### Biaxial strain in the (0001) plane as a control parameter for the strain normal to the plane of HfSe2 (R-3m)

The aim was to identify the biaxial strain in the (0001) plane at which HfSe2 (R-3m) has a strain normal to the plane of -1.746 %, within 0.200 %. To this end, SCAN+rVV10 calculations were carried out with VASP. The available settings are restricted to -3, -1.5, +1.5 and +3 %.

A value of 0.812 % resulted from the initial run at -1.5 %. The value obtained so far was too high. Since a crystal that is stretched in a plane usually gets thinner across it, the search moved to +1.5 %, which gave -0.802 %. A straight line through the last two runs reaches the target at about +3.3 %. The nearest available setting, +3 %, gave -1.643 %. This result agrees with the target within the tolerance, so that no further runs were required.